The 12 crystals that contain gallium considered here are calculated one at a time with PBE in VASP 6.6.1, until one gives an effective electron mass of 0.103 mₑ within 0.010 mₑ.

The following table gives, for each candidate, the band gap as found in earlier calculations.

\begin{tabular}{lrr}
\hline
candidate & structure & band gap (eV) \\
\hline
Al5GaIn2N8 & P3m1 & 0.92 \\
ScGaSnO5 & P2/m & 2.08 \\
Al2GaIn2As4P & Cm & 0.52 \\
BaAlGaTe4 & I222 & 0.91 \\
AlGaCu2O4 & P2/m & 1.28 \\
ScAl2GaO6 & P-3m1 & 3.22 \\
YGaInN3 & Imm2 & 0.52 \\
Al2Ga3N5 & I-4m2 & 2.30 \\
YGaP2 & P3m1 & 0.69 \\
CaGaGeH & P3m1 & 0.46 \\
Al5Ga2InN8 & P-42m & 2.37 \\
Ga3In2P5 & R3m & 0.67 \\
\hline
\end{tabular}

Among crystals that contain gallium, a larger band gap has mostly gone with a larger effective electron mass in earlier results, and the choice is guided by this. Starting with YGaInN3, one obtains 0.084 mₑ. The value lies below the target, so Ga3In2P5, whose band gap of 0.67 eV is larger, is calculated next, giving 0.070 mₑ. Contrary to the rule of thumb, Ga3In2P5 lies further from the target, which shows that the band gap is not all that counts. With the result below the target, BaAlGaTe4 follows, having a band gap of 0.91 eV, which is larger. Its result is 0.273 mₑ. From the last two results, a linear estimate suggests a band gap of about 0.71 eV. The remaining candidate nearest to this is YGaP2 (0.69 eV), giving 0.103 mₑ. That result is within the tolerance, and this crystal is therefore the one sought.